One at a time, candidates from 11 crystals that contain phosphorus are calculated with PET-MAD-S 1.6 in UPET 0.3.1 until one shows a Debye temperature of 446.7 K, within 10.0 K. From earlier calculations, the volumes per atom of the candidates are as follows.

```
candidate,volume per atom (Å³)
Cd2Sn2Sb3P (C2),32.266
Sc3AlGa4P8 (Fmm2),22.448
Al5SbP4 (Imm2),22.075
Ga2In2SbAsP2 (Cm),25.614
In2AsP (P3m1),27.025
BeGeAsP (I2_12_12_1),18.712
Ga4In2As5P (Pm),24.191
Ba2AuP (Heusler),30.548
Rb2Na2PBr (P4mm),32.834
SnP (I4mm),22.367
Al2Ga2InP5 (Imm2),21.373
```

Earlier results for crystals that contain phosphorus show that those with a larger volume per atom mostly have a lower Debye temperature. This relation guides the choice among the candidates.

1. The search starts with Ba2AuP, which gives 191.6 K.
2. Too low a result calls for a smaller volume per atom. The choice falls on Al2Ga2InP5, whose volume per atom is 21.373 Å³, and it gives 417.4 K.
3. A straight line through the last two results puts the target at a volume per atom of about 20.182 Å³. Among the crystals left, BeGeAsP comes nearest, with 18.712 Å³, and it gives 455.6 K.

The result agrees with 446.7 K within the tolerance, which identifies this crystal as the one sought.